The task is to find the pressure at which CsPb2Cl5 (I4/mcm) has a volume per atom of 29.12 Å³, within 0.20 Å³. The runs use PBE in SIESTA 5.4.2. At settings other than 0, 1, 2 and 3 GPa, no runs are possible.

Run one is made at 2 GPa and gives 28.14 Å³.

The value so far is too low. Since pressure lowers the volume per atom, the next setting is 0 GPa, which gives 30.41 Å³.

A straight line through the last two runs reaches the target at about 1.1 GPa. The nearest available setting is 1 GPa, which gives 29.11 Å³.

This is within the tolerance, so the search ends here.

All runs described above are listed below in the order in which they were made.

| pressure (GPa) | volume per atom (Å³) |
|---|---|
| 2 | 28.14 |
| 0 | 30.41 |
| 1 | 29.11 |